Our task is to find the biaxial strain in the (001) plane at which Ga2O3 (Pbcn) has a minimum direct gap of 2.472 eV, within 0.040 eV. Calculations with PBEsol, run in VASP 6.6.1, will answer it. We can carry out runs at -2.4, -1.2, 0, +1.2 and +2.4 % and at no other settings.

The first run, at 0 %, gives 2.572 eV.

Too high, then. One point says nothing about direction, so we add a run at +1.2 % and obtain 2.355 eV. Between 0 % and +1.2 % the result passes 2.472 eV, but there is no setting in between to try, and neither end lies close enough. We report 0 % as the closest, with 2.572 eV. A linear estimate places the target near +0.6 %.